Goal: find a crystal among 10 crystals that contain magnesium with a transverse speed of sound of 2.012 km/s ± 0.060 km/s. Each candidate gets its own PET-OMAD-S run in UPET 0.3.1.

Here is the known mean atomic mass for every candidate:

| candidate | structure | mean atomic mass (u) |
|---|---|---|
| MgBe3Se4 | P-43m | 46 |
| Mg2ZrTiS6 | R3 | 38 |
| MgZnO2 | R-3m | 30 |
| Mg5TeSe3S | Cm | 52 |
| MgCu2 | cubic Laves | 50 |
| Mg8GeSn3 | Pm-3m | 52 |
| RbMgBi | P4/nmm | 106 |
| CsMgBi | P4/nmm | 122 |
| Mg3Sn | Cu3Au type | 48 |
| Ca2MgCd3Sb4 | Cm | 93 |

The choice leans on earlier results for crystals that contain magnesium, where a higher mean atomic mass has mostly meant a lower transverse speed of sound.

Starting with CsMgBi, the calculated transverse speed of sound is 1.397 km/s.

The result is below the target, so the next candidate should have a lower mean atomic mass. Ca2MgCd3Sb4 has 93 u and comes out at 1.978 km/s.

So this crystal is the one, and no further candidates need checking.